The strain normal to the plane of MoTeS (R3m) depends on the biaxial strain in the (0001) plane. We seek the setting that gives 2.227 %, within 0.200 %, using calculations with PET-OMAD-S+D3(BJ) in UPET 0.3.1. The admissible settings for a run are -3, -1.5, +1.5 and +3 %. No other values can be treated.

The calculation at +3 %, our starting point, gives −1.977 %. We know from physics that a crystal that is stretched in a plane usually gets thinner across it. With the present value too low, the appropriate next setting is +1.5 %, and the calculation there gives −0.836 %. Drawing a straight line through the two most recent points, we expect the target at roughly −2.5 %. The closest setting we can use is −3 %. It gives 2.106 %. This agrees with the target within the tolerance, and the search concludes.

All of the runs described so far are summarised below in the order of their execution.

\begin{tabular}{lr}
\hline
strain (\%) & normal strain (\%) \\
\hline
3 & -1.977 \\
1.5 & -0.836 \\
-3 & 2.106 \\
\hline
\end{tabular}